To find a crystal with an electron affinity of 4.286 eV (within 0.060 eV) among 11 single layers that contain chlorine, I ran PBEsol calculations in Quantum ESPRESSO, one candidate after another.

Earlier calculations already give us the mean nearest-neighbour distance for every candidate, listed here:

| candidate | mean nearest-neighbour distance (Å) |
|---|---|
| SnCl2 | 2.8457 |
| CrBr2Cl | 2.4035 |
| NiRuCl6 | 2.2761 |
| KBiCl4 | 2.7603 |
| TiCrCl6 | 2.3526 |
| TiCdBr5Cl | 2.4844 |
| TiCdBrCl5 | 2.3919 |
| In4Br3Cl | 2.9175 |
| MnCl2 | 2.5104 |
| NaAgBi2Cl8 | 2.6980 |
| PbCl2 | 2.8942 |

For single layers that contain chlorine, previous results suggest that where the mean nearest-neighbour distance is larger, the electron affinity is mostly smaller. I let that guide the search. First up was NiRuCl6, at 5.838 eV. That is too high, so the next candidate had a larger mean nearest-neighbour distance: NaAgBi2Cl8, at 2.6980 Å. It gave 4.654 eV. Drawing a straight line through the two latest results gives about 2.8291 Å for the mean nearest-neighbour distance. SnCl2, at 2.8457 Å, is the nearest of the remaining crystals, and its result was 4.389 eV. A linear estimate based on the last two runs points to a mean nearest-neighbour distance of about 2.9031 Å, so I took PbCl2, whose mean nearest-neighbour distance of 2.8942 Å is the nearest remaining. It gave 4.293 eV. So this is the crystal in question, and the search ended after four runs.